A search of films with (10-10) faces for a prescribed ionisation energy

Calculations with PBE in SIESTA 5.4.2 are used to find, among 14 films with (10-10) faces, one with an ionisation energy of 5.072 eV within 0.080 eV. Each calculation treats a single candidate. The geometries on which these values rest were obtained by relaxation with PBEsol.

Values of the band gap are available for every candidate from prior calculations. They are given in the table.

```
candidate	crystal structure	film	band gap (eV)
ScGa2InO6(10-10)	P-3m1	8.6 Å	1.88
ScAl2Ga3N6(10-10)	P31m	14.5 Å	2.41
LiNbS2(10-10)	P6_3/mmc	5.8 Å	0.22
Li2HfF6(10-10)	P-31m	17.2 Å	7.63
MgTe(10-10)	wurtzite	4.0 Å	3.13
GaInO3(10-10)	P6_3/mmc	11.5 Å	1.07
ZrSiC2(10-10)	P6_3mc	5.7 Å	0.22
Mg2ZnO3(10-10)	P-3m1	5.2 Å	1.42
InN(10-10)	wurtzite	9.2 Å	0.46
TaSiC2(10-10)	P6_3mc	5.5 Å	0.19
Al2BN3(10-10)	–	8 Å, B at the surface	3.35
Al2InN3(10-10)	–	8 Å, In at the surface	0.61
AlAs(10-10)	wurtzite	17.4 Å	1.60
Al6SbAs5(10-10)	P31m	6.1 Å	0.77
```

Within films with (10-10) faces, those with a larger band gap have in earlier results mostly shown a higher ionisation energy. The next candidate is chosen with this in mind.

1. Li2HfF6(10-10) is calculated first and gives 8.654 eV.
2. Too high a result calls for a smaller band gap. The candidate ScAl2Ga3N6(10-10), at 2.41 eV, gives 5.855 eV.
3. Joining the two most recent results by a straight line indicates a band gap of about 0.95 eV. Among those left, GaInO3(10-10) (1.07 eV) lies nearest and gives 5.903 eV.
4. Against the expected tendency, GaInO3(10-10) lies further from the target than the previous candidate. The band gap is thus not the only factor, and the search goes on. Being above the target, the result points to a crystal with a smaller band gap. For TaSiC2(10-10), with 0.19 eV, the calculation gives 4.988 eV.
5. The value lies below the target. Choosing a larger band gap, the next candidate is LiNbS2(10-10) at 0.22 eV, giving 4.558 eV.
6. The result for LiNbS2(10-10) moved away from the target, contrary to the rule of thumb, so the band gap alone does not determine the outcome. The search continues. Being below the target, the result points to a crystal with a larger band gap. For Al6SbAs5(10-10), with 0.77 eV, the calculation gives 5.107 eV.

This crystal is therefore the one sought, and the search ends.